At which pressure does the lattice parameter a of Si5GeN8 (I-4) reach 6.4171 Å, within 0.0060 Å? I answer this with PBEsol calculations in VASP. Available settings: 0, 4, 8 and 12 GPa. Calculations at other settings are not possible.

Starting at 0 GPa, I get 6.5002 Å. Result so far: too high. It is known that pressure usually shortens the lattice parameters, which points to 4 GPa. That run gives 6.4669 Å. Right direction, but too short a step. I continue to 12 GPa and get 6.4056 Å. The target lies between the results at 4 GPa and 12 GPa, so I run 8 GPa, between them. It gives 6.4354 Å. Outcome: no suitable setting. 8 GPa and 12 GPa are neighbouring settings whose results enclose 6.4171 Å, but each misses the tolerance. Best of the two is 12 GPa (6.4056 Å). By linear interpolation the target would be met at about 10.5 GPa.